To find the thickness of a film with (100) faces at which the work function of VO2 (Pnma) comes to 5.80 eV (within 0.01 eV), I did a series of r2SCAN calculations with the unnamed plane-wave code. Runs are possible at 4.6, 9.3, 13.9 and 18.5 Å and at no setting in between.

I started at 18.5 Å, which gave 5.95 eV. After the first result came back too high at an end of the range, the search could only go one way. 9.3 Å was next in line and returned 5.90 eV.

Right direction, not far enough. Going on to 4.6 Å gave 5.80 eV. This lands close enough to the target of 5.80 eV, and the search ended after three runs.

The table that follows lists the same runs again, in the order in which they were made.

| thickness (Å) | work function (eV) |
|---|---|
| 18.5 | 5.95 |
| 9.3 | 5.90 |
| 4.6 | 5.80 |